# A crystal with the target exciton binding energy among crystals that contain lithium

This entry records a search among 12 crystals that contain lithium for an exciton binding energy of 1.468 eV, within 0.070 eV. I run G0W0+BSE in VASP 6.6.1 for one candidate at a time. The geometries come from an earlier relaxation with HSE06. From earlier calculations I already have the refractive index at 589 nm with excitons for every candidate, listed below.

| candidate | refractive index at 589 nm, with excitons |
|---|---|
| Li8SiSnO8 (Amm2) | 1.70 |
| LiNbO3 (R3c) | 2.27 |
| NaLi3C2O6 (P-3m1) | 1.57 |
| Li8TiSnO8 (Amm2) | 1.78 |
| Li8ZrSnO8 (Amm2) | 1.79 |
| Li2SnF6 (P321) | 1.42 |
| LiTaO3 (R3c) | 2.29 |
| Li2SiF6 (P321) | 1.37 |
| Li2CO3 (P6_3/mmc) | 1.61 |
| NaLiCO3 (P6_3/mmc) | 1.54 |
| Na3LiC2O6 (P-6m2) | 1.52 |
| Li8GeSnO8 (Amm2) | 1.74 |

Among crystals that contain lithium, a higher refractive index at 589 nm with excitons has mostly gone with a smaller exciton binding energy in earlier results, so I let that guide which candidate to try.

1. My first calculation is for NaLiCO3. The result is 1.651 eV.
2. That is too high, so I take a crystal with a higher refractive index at 589 nm with excitons: Li2CO3, with 1.61. It gives 2.421 eV.
3. Li2CO3 did not behave as the rule of thumb predicts and moved the value away from the target. I conclude that the refractive index at 589 nm with excitons is not everything and continue. To bring the value down I go to a higher refractive index at 589 nm with excitons: LiNbO3 at 2.27 gives 0.720 eV.
4. That is too low, so I take a crystal with a lower refractive index at 589 nm with excitons: Li8ZrSnO8, with 1.79. It gives 1.376 eV.
5. The value falls short, so the next candidate is Li8GeSnO8, with the lower refractive index at 589 nm with excitons of 1.74. I get 1.315 eV.
6. The rule of thumb fails for Li8GeSnO8: the result moved away from the target. Clearly the refractive index at 589 nm with excitons is not all that matters. I keep searching. To bring the value up I go to a lower refractive index at 589 nm with excitons: Li8SiSnO8 at 1.70 gives 1.405 eV.

So this is the one, found after six runs.